What strain along [0001] under uniaxial stress puts the band gap of Sn3Se5S (P3m1) at 0.29 eV? Within 0.01 eV is good enough. We try settings one by one with PBE in VASP 6.6.1. Before these runs, the structures had already been relaxed, using PBE+D3(BJ). We can't pick any setting we like. We can run at -4.5, -3, -1.5 and 0 %, and only there.

Start with −4.5 %. It comes out at 0.19 eV. Too low at the extreme setting. So we can drop that end and look only the other way. −3 % is next. The result is 0.28 eV. That does it. The value at −3 % is 0.28 eV, within range of 0.29 eV.